### Screening point defects in crystals that contain tellurium for a target change in volume per atom

Which of 13 point defects in crystals that contain tellurium has a change in volume per atom of −3.26 %, within 0.30 %? The change in volume per atom is calculated with r2SCAN in GPAW 26.7.0, one candidate at a time. Earlier calculations give the following values of distance to the site's neighbours for the candidates.

```
candidate    crystal structure                      defect  mean distance to neighbours (Å)
Cd3Hg3TeSe5               P3m1                    16.7% In                            2.840
RuTe2                     Pa-3  Bi-doped, cell of 24 atoms                            2.763
Na2Ag2TeSe                P4mm  Br-doped, cell of 24 atoms                            3.341
PdTe2                     Pa-3                    12.5% Br                            2.911
CdCu2SnTe4               I-42m                       25% S                            2.422
Zn4Hg2TeSe5               P3m1                      25% Tl                            2.902
GaAgTe2                  I-42d                      25% Hg                            2.807
GeTe                       R3m  Sb-doped, cell of 32 atoms                            3.110
SnPb3Te3Se              P4/mmm  Bi-doped, cell of 32 atoms                            3.209
NaAlTeS                   Pmm2  Sb-doped, cell of 32 atoms                            2.623
ZnCdTe2                   P3m1                      25% As                            2.541
Li2Cu2TeSe                P4mm  As-doped, cell of 24 atoms                            2.620
Sn4Te2SeS5                  Cm                       25% I                            3.196
```

As a guide, earlier data on point defects in crystals that contain tellurium show that the change in volume per atom is mostly larger for those whose distance to the site's neighbours is larger. The calculation for Bi-doped RuTe2, chosen first, gives a change in volume per atom of 0.77 %. This is above the target, so the next candidate has a smaller distance to the site's neighbours: ZnCdTe2 with 25% As, with a distance to the site's neighbours of 2.541 Å. It gives −6.58 %. The linear estimate from the last two results is a distance to the site's neighbours of about 2.641 Å. Sb-doped NaAlTeS, with 2.623 Å, is the nearest remaining candidate. Its result is −0.09 %. From a straight line through the last two results, the target corresponds to a distance to the site's neighbours of about 2.583 Å. The nearest candidate left is As-doped Li2Cu2TeSe, with 2.620 Å. It gives −2.60 %. Outcome of the screening: no match. Expected range of distance to the site's neighbours, from the results and the search rule: 2.541 Å to 2.620 Å. Untried candidates in that range: none. Closest computed value: −2.60 %, for As-doped Li2Cu2TeSe.